Determination of the biaxial strain in the (100) plane at which Sr2HfRuO6 (I4/m) attains a prescribed in-plane stress

It is asked at which biaxial strain in the (100) plane the in-plane stress of Sr2HfRuO6 (I4/m) reaches -2.84 GPa, within 0.50 GPa. The question is answered by calculations with MACE-MPA-0 in MACE 0.3.16. The settings open to calculation are restricted to -2, -1, +1 and +2 %.

The first run, at +1 %, gives 2.57 GPa. The value obtained so far is too high. Since more stretching needs more tensile stress, the next run is made at -2 %, which gives -5.56 GPa. A linear estimate from the last two runs places the target at about -1.0 %. The run is therefore made at -1 %, the nearest available setting, and yields -2.70 GPa. The deviation from the target of -2.84 GPa is within the tolerance, so the search stops here, after three runs in all.